The task is to find, among 12 crystals of space group I-4, a crystal with a density of 4.2 g/cm³ within 0.1 g/cm³. We use HSE06 in the unnamed code and treat the candidates one by one. We know the mean atomic mass of all candidates in advance, as the table below shows.

| candidate | mean atomic mass (u) |
|---|---|
| LiAl2AgS4 | 37 |
| LiAl2AgSe4 | 61 |
| NaGa2AgTe4 | 98 |
| BeAg2SnS4 | 59 |
| InCu2BS4 | 48 |
| ZnCdSi2As4 | 67 |
| Cu2SiSnP4 | 50 |
| AlGaCu2S4 | 44 |
| AlGaCuAgTe4 | 97 |
| LiAgB2Se4 | 57 |
| LiAl2AgTe4 | 85 |
| In2CuAgS4 | 66 |

Earlier results for crystals of space group I-4 show that those with a higher mean atomic mass mostly have a higher density. This guides the choice of candidates.

The first candidate is NaGa2AgTe4, and its density comes out as 5.0 g/cm³. The value lies above the target. We therefore choose ZnCdSi2As4, with a lower mean atomic mass of 67 u, and obtain 4.9 g/cm³. We are above the target and move to AlGaCu2S4, whose mean atomic mass of 44 u is lower. This gives 3.9 g/cm³. Drawing a straight line through the two latest results, we expect the target at a mean atomic mass of roughly 51 u. Cu2SiSnP4, with 50 u, lies nearest among the rest. It yields 4.2 g/cm³. The crystal therefore satisfies the condition, and the search stops here.